We look for a formation energy of -1.1797 eV/atom, within 0.0600 eV/atom, among 15 crystals of space group Cmmm. Each candidate is calculated separately. The method is MACE-MPA-0, the program MACE. The table shows the mean nearest-neighbour distance for each candidate. These values come from earlier calculations.

```
candidate    mean nearest-neighbour distance (Å)
HfSnS4                                     2.510
CaPt3O6                                    2.055
HfTiS4                                     2.445
RuPbS4                                     2.396
ZrHf2VN4                                   2.212
RhIr3O8                                    1.981
AgRu                                       2.704
Co2NiCu                                    2.474
CuAu3                                      2.861
TaVCo6                                     2.489
CoCu2Pt                                    2.602
Ti2Cr2CN3                                  2.009
Fe3CoNi2Sn6                                2.631
FeCoPt2                                    2.675
NiSi                                       2.436
```

Earlier results hold a useful hint for crystals of space group Cmmm. Those with a larger mean nearest-neighbour distance tend to have a higher formation energy. So the mean nearest-neighbour distance guides the search. Our first choice is Fe3CoNi2Sn6. The calculated formation energy is -0.0862 eV/atom. This lies above the target. So we move to a smaller mean nearest-neighbour distance. CaPt3O6 has 2.055 Å and gives -1.2209 eV/atom. It is within the tolerance, so the search ends with this crystal.